## Target mean nearest-neighbour distance for LaYAl2O6 (P4/mmm): a search over biaxial strain in the (001) plane

I search for the biaxial strain in the (001) plane that brings the mean nearest-neighbour distance of LaYAl2O6 (P4/mmm) to 2.0197 Å ± 0.0010 Å, calculating with MACE-MPA-0 in MACE. The settings I can compute are limited to -1.5, 0, +1.5 and +3 %.

The first run, at 0 %, gives 2.0360 Å. Result so far: too high. It is known that stretching a crystal usually moves its atoms apart, which points to -1.5 %. That run gives 2.0198 Å. The value is close enough to 2.0197 Å, so I end the search after two runs.